The electron affinity of InHgPSe (R3m) was calculated with the unnamed code at the HISS level for several values of the thickness of a film with (11-20) faces, until a value of 4.03 eV was reached within 0.02 eV. All calculations were performed on geometries previously relaxed with HSE06. The search is limited to the values 6.3, 8.4, 10.5 and 12.6 Å, at which calculations can be performed.

At 12.6 Å, a value of 4.36 eV was obtained. The first run sat at the edge of the available settings and exceeded the target. The search therefore moved inward to 10.5 Å, where the result was 4.26 eV. As the target had not yet been reached, the setting was moved further to 8.4 Å, where 4.11 eV was obtained. The last step went in the right direction but not far enough, so 6.3 Å was tried next. It gave 4.04 eV. This result agrees with the target within the tolerance, so that no further runs were required.